# Tuning the mean nearest-neighbour distance of GaB3P2N2 (Amm2) by pressure

At which pressure does GaB3P2N2 (Amm2) reach a mean nearest-neighbour distance of 1.749 Å, within 0.001 Å? We determine this by LDA calculations with VASP. Each run must use one of the settings 0, 1.5, 3 and 4.5 GPa. Other settings are not available.

The starting point is 0 GPa, with a result of 1.758 Å. Known from physics: pressure usually brings the atoms closer together. With the current value too high, the search moves to 3 GPa and obtains 1.752 Å.

A straight line through the last two runs reaches the target at about 4.5 GPa. The nearest available setting is 4.5 GPa, which gives 1.749 Å. This lies within the tolerance around the target of 1.749 Å, so the search ends after three runs.